A value of the pressure is looked for at which the lattice parameter c of ZrTiS4 (P-4m2) lies within 0.01 Å of 6.09 Å. The calculations are done in GPAW 26.7.0 with PBEsol. Runs are restricted to a fixed set of settings, namely 0, 2, 4, 6 and 8 GPa.

First, the calculation is run at 0 GPa, giving 6.18 Å. So far the result is too high. It is known that pressure usually shortens the lattice parameters. Accordingly, 4 GPa is tried next, and 6.09 Å is obtained. The required accuracy has been reached, and the search is finished with two runs.